The search covers 10 crystals that contain magnesium. Transverse speed of sound is calculated successively with SevenNet-l3i5 in SevenNet until a value within 0.07 km/s of 2.75 km/s is found.

Each candidate is listed with its known mean atomic mass.

| candidate | structure | mean atomic mass (u) |
|---|---|---|
| Mg3CdNi2Te6 | Pm | 89.03 |
| MgGaInO4 | R3m | 38.98 |
| Mg3CdCo2Te6 | Pm | 89.07 |
| Mg2HfSiAs4 | I-4 | 69.36 |
| Mg2GaNi3 | R-3m | 49.07 |
| Mg4AsCl5 | P-62m | 34.94 |
| Mg2Pt3O8 | R-3m | 58.60 |
| MgPbSeS | R3m | 85.63 |
| Mg4ZnO5 | R-3m | 24.26 |
| Mg4Cd3O7 | C2/m | 39.03 |

For crystals that contain magnesium, earlier results indicate that the transverse speed of sound is mostly lower where the mean atomic mass is higher. Candidates are selected accordingly. The search starts with Mg2Pt3O8, which gives 1.98 km/s. This is too low, so a crystal with a lower mean atomic mass is next: Mg4Cd3O7, with 39.03 u. It gives 3.41 km/s. Linear estimate from the last two results: mean atomic mass ≈ 48.06 u. Nearest remaining candidate: Mg2GaNi3 (49.07 u), result 2.72 km/s. Search complete: this crystal meets 2.75 km/s.